At which share of Si replaced by Ge does the lattice parameter a of Si3N4 (I-43d) reach 6.874 Å? We allow a tolerance of 0.020 Å and find the answer with PBE calculations in Quantum ESPRESSO. Before we look for an answer, keep in mind that calculations can only be run at a fixed set of settings, namely 0, 16.7, 66.7, 83.3 and 100 %.

The first run, at 66.7 %, gives 6.749 Å.

This is too low. From one run alone we cannot tell which way to move, so a second run is made at 83.3 %. It gives 6.814 Å.

A straight line through the last two runs reaches the target at about 99 %. The nearest setting available is 100 %, and it gives 6.878 Å.

This is close enough to the target of 6.874 Å, so the search ends after three runs.